We looked for the pressure that brings the lattice parameter a of In2PI (R3m) to 4.1576 Å, with a tolerance of 0.0040 Å, using PBE+D3(BJ) in GPAW. Our choice was restricted to the settings we could actually run, which were 0, 0.5, 1 and 2 GPa.

The run at 0 GPa comes out at 4.2014 Å. Our current value is too high. From physics we expect that pressure usually shortens the lattice parameters. Following that, we chose 1 GPa, and it gave 4.1561 Å. This is close enough to 4.1576 Å, and we are done after two runs.